The question was which of these 12 films with (11-20) faces has an ionisation energy of 5.968 eV, give or take 0.060 eV. I ran the candidates one by one with revPBE+D3(BJ) in CP2K. The structures were relaxed with PBEsol before these calculations.

Below is what earlier calculations give for the band gap of each candidate.

```
candidate	crystal structure	film	band gap (eV)
GaAlAs2(11-20)	R3m	8.0 Å	1.1
ZnSiN2(11-20)	P3m1	9.1 Å	1.1
Li2SnN2(11-20)	P-3m1	6.5 Å	0.8
CdTe(11-20)	wurtzite	9.2 Å	2.0
LaLuCO(11-20)	R3m	7.1 Å	0.7
Al5SbAs4(11-20)	R3m	4.1 Å	1.8
GaIn3AsN3(11-20)	P3m1	5.4 Å	0.2
InGaZnO4(11-20)	R3m	8.3 Å	1.5
NaBiS2(11-20)	R-3m	8.0 Å	1.9
AlCuTe2(11-20)	P3m1	6.4 Å	0.2
MgO(11-20)	wurtzite	9.9 Å	3.1
AlGaSbP(11-20)	R3m	8.2 Å	1.0
```

I chose by band gap. In earlier results for films with (11-20) faces, crystals with a larger band gap mostly have a higher ionisation energy.

GaIn3AsN3(11-20) came first, with a result of 4.689 eV. That is too low, so I picked a crystal with a larger band gap: InGaZnO4(11-20), at 1.5 eV. It gave 5.961 eV. That matches 5.968 eV within the tolerance. This is the one. It took two runs.